Calculations with PBE+D3(BJ) in VASP were used to find the share of Se replaced by S at which WMo3Te2Se6 (Pm) has a lattice parameter a of 5.5847 Å, within 0.0100 Å. No runs can be made at settings other than 0, 33.3, 50, 83.3 and 100 %.

A first run was made at 100 % and gave 5.5568 Å.

Since the first run already used an extreme setting and its value came out too low, the search could only continue in one direction. The next run was made at 50 %, which gave 5.6501 Å.

A straight line through the last two runs reaches the target at about 85 %. The nearest available setting, 83.3 %, was run next and gave 5.5831 Å.

The search was finished after three runs: at 83.3 %, 5.5831 Å was obtained, which meets the target of 5.5847 Å.